Tuning the minimum direct gap of HgCdTe2 (P3m1) by strain along [11-20] under uniaxial stress

The task is to find the strain along [11-20] under uniaxial stress at which HgCdTe2 (P3m1) has a minimum direct gap of 0.267 eV, within 0.004 eV. The runs use r2SCAN in GPAW 26.7.0. Only the following settings are available: -3, -2, -1 and 0 %.

The first run is at -2 %. It gives 0.218 eV.

Too low. A single run cannot tell which way to go. The next run is at -3 %: 0.186 eV.

From the last two runs, a straight line puts the target at about -0.5 %. At 0 % the value is 0.266 eV.

The tolerance is met. The search stops here.

The runs described so far are listed below in order.

```
strain (%)	minimum direct gap (eV)
-2	0.218
-3	0.186
0	0.266
```